### Finding the biaxial strain in the (001) plane that gives AlSb (zinc blende) the wanted volume per atom

At which biaxial strain in the (001) plane does the volume per atom of AlSb (zinc blende) reach 29.9 Å³, within 0.1 Å³? I answer this question with r2SCAN calculations in VASP. The settings at which I am able to carry out runs are 0, +1, +2 and +3 %.

I start with a run at 0 % and obtain 29.5 Å³. My result is too low at this point. Since stretching a crystal usually gives it more volume, the next setting should be +1 %. It gives 29.9 Å³. This is within the tolerance, so the search ends here.